We look among 8 crystals of space group C2 that contain tin for one with a shear modulus of 34.98 GPa, within 3.00 GPa. The shear modulus is calculated for one candidate at a time, with GFN1-xTB in tblite 0.8.0. Earlier calculations give the mean nearest-neighbour distance of each candidate:

\begin{tabular}{lr}
\hline
candidate & mean nearest-neighbour distance (Å) \\
\hline
Si4Ge6SnPb & 2.50 \\
Si5SnC6 & 1.93 \\
SiGe4Sn & 2.48 \\
Si2Ge3Sn6Pb & 2.64 \\
Si5Ge6Sn & 2.47 \\
Si3Ge5Sn2C10 & 1.96 \\
SiGe7Sn2C10 & 1.97 \\
Si2Ge5Sn2Pb & 2.51 \\
\hline
\end{tabular}

This trend holds for crystals of space group C2 that contain tin in earlier results: a larger mean nearest-neighbour distance mostly means a lower shear modulus. It guides the next choice.

The search begins with Si2Ge3Sn6Pb, which gives 19.12 GPa. Since this is too low, a crystal with a smaller mean nearest-neighbour distance is taken next: Si2Ge5Sn2Pb, with a mean nearest-neighbour distance of 2.51 Å, which gives 27.14 GPa. Below the target, the search moves to a smaller mean nearest-neighbour distance and takes Si5Ge6Sn (2.47 Å). This gives 36.19 GPa. This crystal matches the target of 34.98 GPa. No further candidates are needed.